Search over biaxial strain in the (010) plane for a chosen in-plane stress of MgZn7O8 (Pm)

For MgZn7O8 (Pm) we search for the biaxial strain in the (010) plane that gives an in-plane stress of −2.719 GPa within 0.300 GPa. Each run is a PET-OMat-S calculation in UPET 0.3.1. The setup allows runs at -1.6, -0.8, +0.8 and +1.6 % and at nothing in between.

We start at +1.6 % and get 3.059 GPa. Our last value was too high, and since more stretching needs more tensile stress, we know where to look next. The run at −0.8 % gives −1.420 GPa.

From the last two runs, a straight line predicts the target at roughly −1.50 %. The nearest setting on offer is −1.6 %. It yields −2.746 GPa. That is within the tolerance, so the search ends here.